### Finding a crystal with the required minimum direct gap among crystals that contain silicon

We seek, among 9 crystals that contain silicon, one with a minimum direct gap of 7.25 eV (tolerance 0.20 eV). Candidates are calculated one by one with HSEsol in VASP 6.6.1. Before these calculations, the structures were relaxed with r2SCAN.

The mean atomic mass, already known for each candidate, is listed below.

\begin{tabular}{lr}
\hline
candidate & mean atomic mass (u) \\
\hline
SiGeSn2O8 (C2/m) & 39 \\
HfSiO4 (Imm2) & 45 \\
SiGe3 (P-6m2) & 61 \\
SiS2 (rutile) & 31 \\
SiGe5P8 (Pm) & 46 \\
Si3P4 (P-43m) & 30 \\
Mg4TiSiO8 (P3m1) & 22 \\
Ti2SiGeO8 (C2/m) & 27 \\
SiCO4 (Imm2) & 17 \\
\hline
\end{tabular}

In earlier results for crystals that contain silicon, the mean atomic mass and minimum direct gap mostly move in opposite directions, a higher mean atomic mass going with a smaller minimum direct gap. This shapes the choice.

1. First, SiGeSn2O8: 3.29 eV.
2. Since the value falls short of the target, we choose a lower mean atomic mass: SiCO4 (17 u), which gives 7.37 eV.

This crystal therefore meets the requirement, which ends the search.